Here we search 13 crystals that contain sulfur for one with a maximum zone-centre phonon frequency without LO shift of 283 cm⁻¹, accepting a deviation of 8 cm⁻¹. The calculations, made one candidate at a time, use PET-OMat-S in UPET. Before we begin, it is helpful to see the volume per atom of each candidate. The values in the table come from earlier calculations.

| candidate | volume per atom (Å³) |
|---|---|
| ZnPbS2 (R3m) | 27.04 |
| NaLuS2 (R-3m) | 21.95 |
| ZnHg4Te3S2 (R3m) | 31.36 |
| Cu6TeSCl2 (C2) | 18.43 |
| Ag2AuAsS4 (P-42m) | 23.12 |
| NbCrS4 (Cmmm) | 19.27 |
| FeNi4S8 (R-3m) | 16.29 |
| Mn2SeS (P3m1) | 24.28 |
| MgBe3HgS5 (R3m) | 18.27 |
| Ga2CS (P6_3/mmc) | 13.50 |
| Mg2Cd2Te3S (Pmm2) | 32.37 |
| HfMoS4 (Cmmm) | 20.92 |
| MgPbS2 (P4/mmm) | 23.16 |

To choose among the candidates, we can draw on earlier results for crystals that contain sulfur. In these, crystals with a larger volume per atom mostly have a lower maximum zone-centre phonon frequency without LO shift. For the first run we choose HfMoS4, and obtain 413 cm⁻¹. Because this is too high, the next run is for Mn2SeS, a crystal with a larger volume per atom (24.28 Å³). It yields 267 cm⁻¹. If we draw a straight line through the last two results, we expect the target near a volume per atom of 23.91 Å³. The closest remaining crystal is MgPbS2 (23.16 Å³), which yields 195 cm⁻¹. Contrary to the rule of thumb, MgPbS2 moves the result away from the target. We should keep in mind that other factors besides the volume per atom play a part. Since the value is too low, the next candidate should have a smaller volume per atom. We take NaLuS2 (21.95 Å³) and find 278 cm⁻¹. Since the value lies within the tolerance, this is the crystal we set out to find. In total the search required four runs.